**Tuning the change in volume per atom of MgZn3O4 (Pm) by pressure**

I searched for the pressure that gave MgZn3O4 (Pm) a change in volume per atom of -2.76 % within 0.20 %, calculating each setting with MACE-MPA-0 in MACE. Runs were possible at 2, 4, 6 and 8 GPa and at no other settings.

My first run was at 2 GPa. It gave -1.49 %.

The result from the first run, made at an end setting, was too high. Because no setting existed past that end, the search could only continue in one direction, and 4 GPa gave -2.85 %. That was within the tolerance of the target, so the search stopped there.